### Pressure as a control parameter for the minimum direct gap of Ba2TiSnO6 (Fm-3m)

The pressure at which the minimum direct gap of Ba2TiSnO6 (Fm-3m) reaches 3.50 eV, within 0.01 eV, was determined from rSCAN calculations performed with VASP 6.6.1. The structures used here were obtained from a preceding relaxation with PBEsol. Runs can be performed only at the settings 0, 2, 4, 6 and 8 GPa, and no intermediate values are accessible.

A value of 3.45 eV resulted from the initial run at 0 GPa. The first run was performed at an end of the range of settings and fell short of the target. The remaining candidates therefore lay on one side only, and the calculation was repeated with 4 GPa, giving 3.55 eV. From a straight line through the two most recent points, the target is expected at about 2.0 GPa. The run at 2 GPa, the nearest available setting, yielded 3.50 eV. The target of 3.50 eV is thus met within the tolerance, and the search was concluded after three runs.